Among 11 crystals of two elements, I searched for one with a density of 5.855 g/cm³, within 0.500 g/cm³. The calculations used MACE-MPA-0 in MACE, one candidate per run. Below is the mean atomic mass of each candidate, known before the search.

| candidate | mean atomic mass (u) |
|---|---|
| PdSi (Pnma) | 67.3 |
| YMg2 (P6_3/mmc) | 45.8 |
| PdIr (P-3m1) | 149.3 |
| Ag2Hg (P6/mmm) | 138.8 |
| FePt (R-3m) | 125.5 |
| ZnAu (NiAs type) | 131.2 |
| MgPd (CsCl type) | 65.4 |
| SrC2 (I4/mmm) | 37.2 |
| CrGa4 (Im-3m) | 66.2 |
| CuPt3 (Pmmm) | 162.2 |
| Cd3As2 (Ia-3) | 97.4 |

I went by a trend seen in earlier results for crystals of two elements. Those with a higher mean atomic mass mostly have a higher density. Ag2Hg came first. Its density is 11.773 g/cm³. The result is above the target. I moved to a crystal with a lower mean atomic mass, PdSi with 67.3 u. It comes out at 7.593 g/cm³. Joining the last two results with a straight line, the target falls at a mean atomic mass of about 37.6 u. Of the remaining crystals, SrC2 is closest, at 37.2 u. It gives 3.267 g/cm³. The linear estimate from the last two results points to a mean atomic mass near 55.2 u. The closest remaining candidate is YMg2, with 45.8 u. Its result is 2.867 g/cm³. The rule of thumb doesn't hold for YMg2. Its result moved away from the target, so mean atomic mass is not the whole story. Since the value is too low, I chose CrGa4, with a mean atomic mass of 66.2 u, which is higher. The result is 5.988 g/cm³. This is the one. The search among the crystals stops here.